The task is to find, among 10 crystals of the NiAs type that contain sulfur, the one with a mean nearest-neighbour distance of 2.7435 Å within 0.0100 Å. Calculations with PET-MAD-S 1.6 in UPET treat the candidates one by one.

Each candidate comes with a known mean atomic mass, given below.

| candidate | mean atomic mass (u) |
|---|---|
| SnS | 75.38 |
| GaS | 50.89 |
| PdS | 69.24 |
| ZnS | 48.72 |
| NbS | 62.48 |
| GeS | 52.34 |
| NiS | 45.38 |
| TiS | 39.96 |
| LuS | 103.52 |
| CdS | 72.23 |

Earlier results for crystals of the NiAs type that contain sulfur show that those with a higher mean atomic mass mostly have a larger mean nearest-neighbour distance. This guides the choice of candidates.

The first candidate is GaS. Its mean nearest-neighbour distance is 2.6160 Å. The result falls short of the target. The search moves to a higher mean atomic mass and takes NbS (62.48 u), which gives 2.5298 Å. With NbS, the result drifts away from the target, so the rule based on the mean atomic mass does not hold here. Since the value lies below the target, the search picks SnS, whose mean atomic mass of 75.38 u is higher. It gives 2.9299 Å. A straight line through the last two results puts the target at a mean atomic mass of about 69.37 u. Among the remaining candidates, PdS comes nearest (69.24 u) and gives 2.5388 Å. A linear estimate from the last two results places the target near a mean atomic mass of 72.45 u. The closest candidate left is CdS, at 72.23 u, which yields 2.7375 Å. With this match, the search concludes after five runs.